Among 13 crystals of space group P31m, we look for one whose band gap lies within 0.200 eV of 3.995 eV. The calculations use VASP at the G0W0@PBE level, one candidate at a time. All structures were first relaxed with PBEsol and then used unchanged in the calculations.

The mean atomic mass of each candidate is already known and is listed below.

```
candidate,mean atomic mass (u)
Al6Sb3As2P,59
Al6SbAs3P2,48
Al2InB3N6,24
Al5GaP6,33
Al5GaN6,24
Sc2AlGa3N6,34
Si5PbC6,35
Al3Ga2BN6,26
Si5SnC6,28
AlGa2In3N6,50
ScAl2Ga3N6,33
AlGa2In3P6,58
Al2GaB3N6,20
```

The choice of candidate is guided by earlier results for crystals of space group P31m: in these, the mean atomic mass and band gap mostly move in opposite directions, so a higher mean atomic mass points to a smaller band gap. We begin with Al3Ga2BN6, which gives 4.845 eV. The result lies above the target. We therefore move to a higher mean atomic mass and try ScAl2Ga3N6 (33 u), which gives 3.944 eV. This is the crystal the search was looking for, so it ends here.